Among 11 crystals of space group P31m that contain tellurium, one is sought whose effective hole mass is 0.459 mₑ, within 0.008 mₑ. Each candidate is calculated in turn, using r2SCAN in VASP.

Below, the band gap of each candidate is given. All values stem from earlier calculations.

| candidate | band gap (eV) |
|---|---|
| Mg5Cd6HgTe6S6 | 0.88 |
| Zn6Cd6TeSe2S9 | 1.48 |
| Zn6TeS5 | 2.31 |
| Zn6Te5S | 1.60 |
| Cd6Te5Se | 1.10 |
| Cd5HgTe6 | 0.88 |
| Zn6Te5O | 0.44 |
| ZnCd5Te6 | 1.25 |
| Zn6Te5Se | 1.63 |
| Mg5ZnTe6 | 2.81 |
| Zn6Cd6Te2SeS9 | 1.17 |

Earlier results for crystals of space group P31m that contain tellurium show that those with a larger band gap mostly have a larger effective hole mass. This guides the choice.

First, Mg5Cd6HgTe6S6 is calculated. The result is 0.366 mₑ. This lies below the target. A crystal with a larger band gap is tried next: Zn6Te5S, at 1.60 eV. The result is 0.293 mₑ. The value for Zn6Te5S does not follow the rule of thumb. It moved away from the target. Other factors besides the band gap matter. The search continues. To bring the result up, I went to Zn6TeS5, which has a larger band gap (2.31 eV). Its result was 0.445 mₑ. The result is too low. The next candidate is Mg5ZnTe6, with a larger band gap of 2.81 eV. It gives 0.459 mₑ. That matches the target. No further crystal needs to be checked.